Here the target is a change in volume per atom of 1.906 %, within 0.100 %. There are 14 indium-doped crystals to choose from. We work through them one at a time with PBE in VASP 6.6.1. The table shows the distance to the site's neighbours for every candidate, taken from earlier calculations.

```
candidate,crystal structure,defect,mean distance to neighbours (Å)
Ga3SbAs2,I-4m2,"In-doped, cell of 30 atoms",2.668
MgCd3,P6_3/mmc,"In-doped, cell of 24 atoms",3.174
Cd3Hg2Te5,R3m,"In-doped, cell of 30 atoms",2.924
Cu2SnBi,P-6m2,"In-doped, cell of 32 atoms",2.810
Mg2ZnCdO4,R3m,"In-doped, cell of 32 atoms",2.304
TiN,rock salt,"In-doped, cell of 32 atoms",2.213
MgSiN2,R-3m,"In-doped, cell of 28 atoms",2.293
Zn5CdO6,Pmm2,"In-doped, cell of 24 atoms",2.116
MgZnSe2,R-3m,"In-doped, cell of 28 atoms",2.797
Al3GaSb4,R3m,"In-doped, cell of 32 atoms",2.815
ZrMnO3,R3c,"In-doped, cell of 40 atoms",2.407
PtSnSe4,Imma,"In-doped, cell of 24 atoms",2.791
SnPb5Se6,P2/m,"In-doped, cell of 24 atoms",3.032
Mo3Si,Fm-3m,"In-doped, cell of 32 atoms",2.775
```

For indium-doped crystals, earlier results link distance to the site's neighbours and change in volume per atom. Where the distance to the site's neighbours is larger, the change in volume per atom is mostly smaller. That steers the search. Start with In-doped Al3GaSb4. The calculated change in volume per atom is 1.198 %. Too low. The next candidate should have a smaller distance to the site's neighbours. We take In-doped Mo3Si (2.775 Å), which gives 1.839 %. That is the crystal we wanted. It took two runs.